## The biaxial strain in the (010) plane at which Ti2NbN3 (Immm) reaches a set volume per atom

This section looks for the biaxial strain in the (010) plane that gives Ti2NbN3 (Immm) a volume per atom of 9.996 Å³, within 0.030 Å³. All runs use optB88-vdW in SIESTA. Calculations are available only at -3, -2, -1 and 0 %.

The search starts at 0 %. The result is 10.090 Å³. A result that is too high calls for a change of setting. The change is chosen because stretching a crystal usually gives it more volume. -1 % is taken next. It yields 9.928 Å³. The search ends without a match. The results for the adjacent settings -1 % and 0 % bracket the target of 9.996 Å³. Both miss the tolerance. The nearer result is 9.928 Å³, from -1 %. A straight line between them crosses the target at about -0.6 %.